**Target mean nearest-neighbour distance of In2AsP (Cm): scan over share of In replaced by Ga**

The task was to find the share of In replaced by Ga at which the mean nearest-neighbour distance of In2AsP (Cm) reached 2.44 Å, within 0.01 Å. This was answered with calculations using SCAN in VASP. Only the settings 0, 16.7, 66.7, 83.3 and 100 % were accessible to the calculations.

A first run was made at 100 %. It gave 2.39 Å. The opening run sat at one end of the range of settings, and its result was too low. That left settings on one side only, and the run at 83.3 % that followed gave 2.40 Å. Drawing a straight line through the last two results gave about 16 % for the target. The run at 16.7 %, the nearest possible setting, gave 2.52 Å. From the last two runs, a linear estimate placed the target near 61 %. We used the closest available setting, 66.7 %, and obtained 2.43 Å. This met the requirement, and no further runs were made.